# The strain along [11-20] under uniaxial stress at which Zn5SeS4 (R3m) attains a given minimum direct gap

At what strain along [11-20] under uniaxial stress does the minimum direct gap of Zn5SeS4 (R3m) come to 1.633 eV, within 0.008 eV? This is settled by calculations with PBE+D3(BJ) in SIESTA. All structures used here had previously been relaxed with PBE. No settings other than -2.25, -1.5, -0.75 and 0 % were accessible to the calculations.

The initial run at 0 % yields 1.723 eV. The first run, at the extreme end of the available settings, gives a value above the target, so only the settings on one side remain. The next is -1.5 %, which gives 1.654 eV. A straight line through the last two runs reaches the target at about -1.96 %. The nearest available setting, -2.25 %, gives 1.614 eV. Between the neighbouring settings -2.25 % and -1.5 % the value passes through the target of 1.633 eV, but neither result is within the tolerance. Of the two, -2.25 % comes closest, with 1.614 eV. Interpolating linearly, the target would be reached near -1.89 %.